This section looks for a maximum zone-centre phonon frequency without LO shift of 241.6 cm⁻¹, within 10.0 cm⁻¹, among 12 crystals of three elements. We compute the maximum zone-centre phonon frequency without LO shift of each candidate separately, with PET-OMat-S in UPET 0.3.1.

The table below gives the bulk modulus of every candidate. These values come from earlier calculations.

```json
[
  {"candidate": "Nb6MoN7", "structure": "R-3m", "bulk modulus (GPa)": 266},
  {"candidate": "Ta2VC3", "structure": "P-3m1", "bulk modulus (GPa)": 298},
  {"candidate": "Ni9PdPt2", "structure": "Cmmm", "bulk modulus (GPa)": 200},
  {"candidate": "TiAl5Co", "structure": "P4/mmm", "bulk modulus (GPa)": 107},
  {"candidate": "ScZnNi", "structure": "Cmcm", "bulk modulus (GPa)": 104},
  {"candidate": "Al3CuIr", "structure": "P3m1", "bulk modulus (GPa)": 132},
  {"candidate": "RuMoN2", "structure": "R-3m", "bulk modulus (GPa)": 300},
  {"candidate": "ZrHf4N5", "structure": "R-3m", "bulk modulus (GPa)": 249},
  {"candidate": "Al4GaAs5", "structure": "Cm", "bulk modulus (GPa)": 65},
  {"candidate": "Zn4HgTe5", "structure": "I-4", "bulk modulus (GPa)": 41},
  {"candidate": "Ti3MoN4", "structure": "Cmmm", "bulk modulus (GPa)": 287},
  {"candidate": "Mg3ZnSe4", "structure": "P-43m", "bulk modulus (GPa)": 47}
]
```

Among crystals of three elements, earlier results link a higher bulk modulus to a higher maximum zone-centre phonon frequency without LO shift in most cases. This guides the search. We start with Zn4HgTe5. The calculated maximum zone-centre phonon frequency without LO shift is 168.8 cm⁻¹. Too low. The next candidate should have a higher bulk modulus. ScZnNi, at 104 GPa, gives 238.7 cm⁻¹. This is the crystal that was sought.